# Biaxial strain in the (110) plane required for a given maximum zone-centre phonon frequency without LO shift in Li2O (antifluorite)

The search determines the biaxial strain in the (110) plane at which the maximum zone-centre phonon frequency without LO shift of Li2O (antifluorite) reaches 517.77 cm⁻¹ to within 0.50 cm⁻¹, using AM05 calculations in VASP. The computed data cover only the settings 0, +0.8, +1.6 and +2.4 %.

The first run, at 0 %, gives 527.62 cm⁻¹. A value above the target at the outermost setting leaves settings on one side only. The next, +0.8 %, yields 524.02 cm⁻¹.

A straight line through the last two runs reaches the target at about +2.19 %, and the nearest available setting, +2.4 %, gives 517.99 cm⁻¹. The result matches the target of 517.77 cm⁻¹ within the tolerance, so the search ends after three runs.

The runs are tabulated below in order of execution.

| strain (%) | max. phonon at Γ, no LO shift (cm⁻¹) |
|---|---|
| 0 | 527.62 |
| 0.8 | 524.02 |
| 2.4 | 517.99 |